Identifying, among crystals of space group P-4m2, a crystal with a specified mean nearest-neighbour distance

Among 15 crystals of space group P-4m2, a crystal is sought with a mean nearest-neighbour distance of 2.2097 Å, within a tolerance of 0.0300 Å. The mean nearest-neighbour distance of each candidate is calculated in turn with PBEsol, using VASP. The table below gives the mean atomic mass of every candidate, which is known in advance.

```
candidate	mean atomic mass (u)
Rb4Al3GaO8	39
Al2Ga2Sb3P	74
CsIn2Ag2As3	100
KTiCuN2	36
RbMgInP2	57
MnCo4Ni3	58
ZrHf3O8	63
YNbSe4	83
FeCo3Cu3W	76
LaNbO4	49
Al2Ga2Sb3N	72
Mg2ZnCdO4	36
Al4Bi3As	101
MgZnSe2	62
Ba2Hf2N3F3	73
```

Earlier results for crystals of space group P-4m2 show that those with a higher mean atomic mass mostly have a larger mean nearest-neighbour distance, and this guides the choice of candidates.

The search begins with Mg2ZnCdO4, whose mean nearest-neighbour distance is calculated to be 2.0041 Å.

Being too low, this value points to a crystal with a higher mean atomic mass. LaNbO4, with 49 u, is calculated next and gives 2.1501 Å.

The last two results, joined by a straight line, point to a mean atomic mass of about 54 u. This is best matched among the remaining candidates by RbMgInP2 (57 u), for which the value is 2.7597 Å.

The search concluded without a result after three runs. Taken together with the guiding criterion, the computed values indicate a mean atomic mass between 49 u and 57 u for the sought crystal, but no untried candidate lies within that range. Of the crystals studied, LaNbO4 came nearest, with 2.1501 Å.